To locate the pressure at which La2YTaO7 (Cmmm) attains a change in volume per atom of -1.632 % within 0.200 %, we performed SCAN calculations in VASP 6.6.1 at several settings. Runs are available at 2.5, 5, 7.5 and 10 GPa and at no other setting.

Starting at 10 GPa, we obtain -6.004 %. With the first run placed at the outermost setting and its result below the target, every remaining candidate lies on one side. The next step is 5 GPa, and it gives -3.233 %.

A straight line through the last two runs reaches the target at about 2.1 GPa. The nearest available setting is 2.5 GPa, and there the calculation gives -1.689 %. This lies within the tolerance around the target of -1.632 %, so the search ends here after three runs.

For reference, all runs are summarized below in the order in which they were made.

| pressure (GPa) | change in volume (%) |
|---|---|
| 10 | -6.004 |
| 5 | -3.233 |
| 2.5 | -1.689 |